This search concerned the biaxial strain in the (010) plane needed for Sc3Zn2InO8 (Cm) to reach a mean nearest-neighbour distance of 2.0539 Å, within 0.0005 Å. The mean nearest-neighbour distance was calculated with MACE-MPA-0, using MACE 0.3.16. The calculations were restricted to the settings 0, +0.5, +1 and +1.5 %, and no other values were accessible.

The first run, at 0 %, gave 2.0448 Å. The result up to this point had been too low. As stretching a crystal usually moves its atoms apart, +1 % lay on the side that should correct this, and it gave 2.0510 Å.

A linear estimate from the last two runs put the target at about +1.47 %, so the next run was made at the nearest available setting, +1.5 %. It gave 2.0541 Å. That value was close enough to 2.0539 Å, and no further runs were made. In total the search took three runs.

For reference, the runs were gathered in the following table in chronological order.

| strain (%) | mean nearest-neighbour distance (Å) |
|---|---|
| 0 | 2.0448 |
| 1 | 2.0510 |
| 1.5 | 2.0541 |